Strain along a shortest lattice vector under uniaxial stress as a control on the band gap of GaSe (single layer)

The question here concerns GaSe (single layer): for what strain along a shortest lattice vector under uniaxial stress is its band gap equal to 2.033 eV, within 0.010 eV? I address it with PBEsol, as implemented in GPAW 26.7.0. The available data are limited to the settings -0.8, 0, +0.8 and +1.6 %.

The run at -0.8 %, with which I began, gives 2.168 eV. I began at one end of the range of settings, and the result there was too high. All remaining candidates lie on the opposite side, so the second run uses 0 %. It gives 2.104 eV. A straight line through the last two runs reaches the target at about +0.89 %. The nearest available setting is +0.8 %, and there I obtain 2.029 eV. This meets the target of 2.033 eV within the tolerance, which concludes the search.